The density across crystals that contain sulfur and the search for a match

We searched 12 crystals that contain sulfur for a density of 2.9 g/cm³ (within 0.1 g/cm³). The density of each candidate was computed in turn with PBEsol in VASP 6.6.1.

The mean atomic mass is already known for every candidate and is listed below.

```json
[
  {"candidate": "BaMgS2 (P4/mmm)", "mean atomic mass (u)": 56.44},
  {"candidate": "La2TiAlS6 (P4/mmm)", "mean atomic mass (u)": 54.50},
  {"candidate": "InCdAsS (R3m)", "mean atomic mass (u)": 83.55},
  {"candidate": "Mg3ZnS2O2 (Cmmm)", "mean atomic mass (u)": 29.30},
  {"candidate": "K2Bi4S7 (C2/c)", "mean atomic mass (u)": 87.58},
  {"candidate": "Na2CuPS4 (I-4)", "mean atomic mass (u)": 33.59},
  {"candidate": "Mg3CdSe2S2 (Pm)", "mean atomic mass (u)": 50.92},
  {"candidate": "SnBiSbS4 (I-4m2)", "mean atomic mass (u)": 82.53},
  {"candidate": "Ca5SeS4 (C2/m)", "mean atomic mass (u)": 40.76},
  {"candidate": "ZnCdHgS3 (Imm2)", "mean atomic mass (u)": 79.09},
  {"candidate": "NaAuS2 (I4_1/amd)", "mean atomic mass (u)": 71.02},
  {"candidate": "InMo6S8 (R-3)", "mean atomic mass (u)": 63.13}
]
```

Among crystals that contain sulfur, a higher mean atomic mass has mostly gone together with a higher density in earlier results. This trend guides which candidate we try next.

The search starts with Na2CuPS4, which gives 2.7 g/cm³. Since the value is too low, the next candidate should have a higher mean atomic mass. We chose Ca5SeS4, with 40.76 u, and found 2.9 g/cm³. The search ends with Ca5SeS4, which gives 2.9 g/cm³ and so meets the target after two runs.